Here is the question. Which of these 10 crystals that contain gallium has a bulk modulus of 143.95 GPa, within 7.00 GPa? We calculate the bulk modulus one candidate at a time, with SevenNet-l3i5+D3(BJ) in SevenNet.

First, the known values. Earlier calculations give each candidate's formation energy, as listed here.

| candidate | formation energy (eV/atom) |
|---|---|
| YGaIn4N6 (P3) | -0.372 |
| GaIn4BN6 (P3) | -0.136 |
| ScGaCu2O4 (P-3m1) | -1.844 |
| AlGaB2N4 (Amm2) | -0.878 |
| ScAlGa2O6 (R3) | -2.596 |
| ScAl2GaO6 (P-3m1) | -2.899 |
| Sc2AlGaSe6 (Cm) | -1.123 |
| GaInSeS (Pm) | -0.578 |
| AlGaAg2S4 (I-4) | -0.698 |
| GaIn3Se3S (Cm) | -0.524 |

For crystals that contain gallium, a higher formation energy mostly goes with a lower bulk modulus. That is what earlier results show. So it guides which candidate we pick.

1. We start with AlGaB2N4. The result is 257.16 GPa.
2. Too high. We move to GaIn4BN6, whose formation energy is higher at -0.136 eV/atom. That gives 148.16 GPa.

This is close enough to 143.95 GPa. So this crystal is the one we wanted.